# On the pressure required for a prescribed density of PbO2 (rutile)

Calculations with r2SCAN in VASP are used to find the pressure at which the density of PbO2 (rutile) is 9.52 g/cm³, within 0.02 g/cm³. Calculations can be carried out only at 0, 1.5, 3 and 6 GPa.

The initial run is made at 0 GPa and yields 9.34 g/cm³. The current value is too low. It is known that pressure raises the density. The search therefore moves to 1.5 GPa, which yields 9.44 g/cm³.

A straight line through the last two runs reaches the target at about 2.7 GPa. The nearest available setting, 3 GPa, gives 9.53 g/cm³. The target, 9.52 g/cm³, is thus reached within the tolerance after three runs.